The aim is to locate the share of Si replaced by Sn for which SiC (zinc blende) has a Young's modulus of 278.57 GPa, accurate to 10.00 GPa, and MACE 0.3.16 calculations at the MACE-MPA-0+D3(BJ) level serve this purpose. It should be kept in mind that the available settings are limited to 0, 25, 50, 75 and 100 %.

A calculation at 50 % provides the starting value of 219.15 GPa.

The first value undershoots, and to learn which way to proceed a run at 25 % is added, which gives 285.46 GPa.

This value is within the tolerance of the target, so no further runs were needed, and the search was complete after two runs.

Between the calculated settings, exactly 278.57 GPa would correspond to roughly 27.6 %.